Using UPET 0.3.1 with PET-OMat-S, candidates from 12 crystals that contain indium are calculated one by one until the mean nearest-neighbour distance matches 2.31 Å within 0.02 Å.

Each candidate's mean atomic mass is given below. It does not need to be calculated:

```
candidate,mean atomic mass (u)
AlIn4As3P2 (R3m),77.3
InAu (Cmmm),155.9
MnAlInCo (Imma),63.9
AlIn2Sb2As (Imm2),95.8
In5As2N3 (I-4m2),76.6
Al5InSb4As2 (Cm),73.9
In5B2As3P4 (R3m),67.5
MgIn2Sn (Cmmm),93.2
LiIn2AgS4 (I-4),59.1
Y4Sc2GaInN8 (Cm),46.4
AlIn2Sb3 (C222),103.7
In5As4P (Cm),90.5
```

Among crystals that contain indium, earlier results show that a higher mean atomic mass mostly goes with a larger mean nearest-neighbour distance. We use this to choose the next candidate.

As a first candidate, InAu gives 2.89 Å. That is too high, so the next candidate should have a lower mean atomic mass: MgIn2Sn, with 93.2 u. It gives 3.23 Å. Against the rule of thumb, MgIn2Sn takes the result further from the target. Clearly mean atomic mass is not the only factor, and the search continues. Since the result is too high, we pick a crystal with a lower mean atomic mass, namely Y4Sc2GaInN8 (46.4 u), and get 2.29 Å. That is within the tolerance, so this crystal is the answer, found after three runs.